### The minimum direct gap of GaAlN2 (P3m1) as a function of biaxial strain in the (0001) plane

At which biaxial strain in the (0001) plane does the minimum direct gap of GaAlN2 (P3m1) reach 2.567 eV, within 0.010 eV? We answered this with calculations using PBE in PySCF. Calculations are available only at -1.5, -0.75, 0, +0.75 and +1.5 %, so the answer is limited to these settings.

Starting at 0 %, we obtain 2.693 eV. Since the value is too high and one run cannot tell which way to go, we checked +1.5 % as well and found 2.564 eV. At +1.5 % we obtain 2.564 eV, close enough to 2.567 eV, and the search is complete after two runs.